The in-plane stress of Ir (fcc) as a function of biaxial strain in the (001) plane

Calculations with PBEsol in the unnamed plane-wave code are used to answer one question: at which biaxial strain in the (001) plane does Ir (fcc) reach an in-plane stress of -12.11 GPa, within 2.00 GPa? The available settings are limited to -3, -1.5, +1.5 and +3 %. Other settings cannot be computed.

At -3 %, the starting point, the value comes out as -24.68 GPa.

Here the result is too low. Since more stretching needs more tensile stress, we can tell where to look rather than guess. The next run uses +1.5 %, and it yields 9.86 GPa.

From the last two points, a straight line predicts the target at roughly -1.4 %. At -1.5 %, the nearest available setting, we get -11.50 GPa.

The result lies within the tolerance, so no further runs are needed.